## Pressure as a control on the minimum direct gap of MgCdS2 (R-3m)

For MgCdS2 (R-3m), the goal is a minimum direct gap of 1.753 eV within 0.007 eV, and the pressure that gives it is sought through PBE+D3(BJ) calculations in GPAW 26.7.0. Runs are possible at 0, 4, 8 and 12 GPa only, so the answer has to be one of these settings.

The search begins at 0 GPa, with a result of 1.609 eV. With the first setting already at the limit of the range and its result too low, every remaining candidate lies on one side. Next in line is 8 GPa, with a result of 1.711 eV. According to a straight line through the two latest runs, the target should be met near 11.3 GPa. The nearest setting, 12 GPa, gives 1.748 eV. That result lies close enough to 1.753 eV, so no further run is needed.